## The search for a given longitudinal speed of sound among crystals of space group P3m1 that contain selenium

The aim is to identify which of 15 crystals of space group P3m1 that contain selenium has a longitudinal speed of sound of 4.160 km/s, to within 0.070 km/s. The longitudinal speed of sound is calculated with Stillinger-Weber in LAMMPS 22 Jul 2025, one candidate at a time.

The mean nearest-neighbour distance of each candidate is known from earlier calculations and is listed in the following table.

```
candidate	mean nearest-neighbour distance (Å)
Hg4TeSe3	2.652
Cd4TeSe3	2.637
Hg3TeSe2	2.659
Zn3CdSeS3	2.387
Zn3Hg3Te5Se	2.654
Zn4TeSe3	2.477
ZnCd2Se3	2.529
Cd3HgTeSe3	2.641
Cd5HgSe3S3	2.559
Hg6Te2Se3S	2.637
Zn3Hg3Te4Se2	2.617
Cd5HgSe2S4	2.540
ZnCdSeS	2.465
Cd3Hg3Se5S	2.601
Cd7HgSe8	2.620
```

In selecting candidates, use is made of the observation, based on earlier results for crystals of space group P3m1 that contain selenium, that a larger mean nearest-neighbour distance is mostly associated with a lower longitudinal speed of sound.

For Zn4TeSe3, the first crystal considered, the longitudinal speed of sound comes out as 4.704 km/s. To lower the result, a candidate with a larger mean nearest-neighbour distance is selected, namely Cd5HgSe2S4 (2.540 Å). It yields 4.326 km/s. A linear estimate from the last two results puts the target near a mean nearest-neighbour distance of 2.568 Å. The closest remaining candidate is Cd5HgSe3S3 (2.559 Å), which yields 4.194 km/s. The deviation from the target lies within the tolerance. This crystal is accordingly the one sought, found after three runs.